Task: tune the biaxial strain in the (0001) plane until ZrMoN2 (P-6m2) has a strain normal to the plane of 0.5 %, within 0.1 %. All runs are PET-MAD-S 1.6 in UPET 0.3.1. The available settings are limited to -1.5, -0.75, +0.75 and +1.5 %, and the answer must be sought among these.

Run 1 at +1.5 % gives -0.6 %.

The value so far is too low. Since a crystal that is stretched in a plane usually gets thinner across it, the next run uses -0.75 %, which gives 0.3 %.

Drawing a straight line through the last two points puts the target near -1.25 %. So next is -1.5 %: 0.6 %.

Close enough to 0.5 %, so we're done.